Aim: to find the biaxial strain in the (0001) plane at which the strain normal to the plane of Mo2Se3S (P3m1) reaches 0.420 %, within 0.070 %. Method: LDA calculations in GPAW 26.7.0. Only the settings -1.5, -0.75, +0.75 and +1.5 % are available for the calculations.

At +0.75 % the first result is -0.352 %.

The current result is too low. It is known that a crystal that is stretched in a plane usually gets thinner across it, so the search moves to -0.75 %, where the value is 0.379 %. The result agrees with the target of 0.420 % to within the tolerance, so the search is complete after two runs.